Value of biaxial strain in the (111) plane giving a required minimum direct gap for LiF (rock salt)

Runs with PBEsol0 in PySCF 2.15.1 determine at which biaxial strain in the (111) plane the minimum direct gap of LiF (rock salt) comes to 12.28 eV, within 0.03 eV. Structures were relaxed beforehand with PBEsol. The available settings are limited to -2, -1, 0, +1 and +2 %.

The search starts at 0 %, with a result of 12.11 eV. Too low. With one run the direction is unknown, so a second run is made at -1 %: 12.23 eV.

The last step went the right way but not far enough. At -2 % the result is 12.36 eV. No available setting gives 12.28 eV within the tolerance. It falls between the results for -2 % and -1 %, and the closer of these is -1 %, with 12.23 eV. Linear interpolation suggests about -1.4 %.